We look for the biaxial strain in the (001) plane that brings the strain normal to the plane of Si3N4 (Fd-3m) to −1.77 %, allowing a tolerance of 0.20 %. The calculations use PBEsol in VASP 6.6.1. Since calculations could be done at -2.4, -1.2, +1.2 and +2.4 % only, the question must be answered among these values.

Starting at −1.2 %, we find 0.87 %. With the value too high, the relevant fact is that a crystal that is stretched in a plane usually gets thinner across it. Accordingly the next run uses +2.4 %, giving −1.72 %. We have thus reached −1.77 % within the tolerance, and the search finishes here.